A search over the biaxial strain in the (110) plane for a target volume per atom of Ga3SbP2 (I-4m2)

The aim is to find the biaxial strain in the (110) plane at which the volume per atom of Ga3SbP2 (I-4m2) equals 21.8 Å³ to within 0.1 Å³. I use PET-MAD-S 1.6+D3(BJ) calculations carried out with UPET 0.3.1. The settings available to me were -4.5, -3, -1.5 and 0 %, and I have no results in between.

I begin at -1.5 %, where I find 22.1 Å³.

At this point my result was too high. It is known that stretching a crystal usually gives it more volume, so the next setting I chose was -3 %, and it yielded 21.8 Å³.

The result agrees with 21.8 Å³ within the tolerance, which concluded the search. In total I made two runs.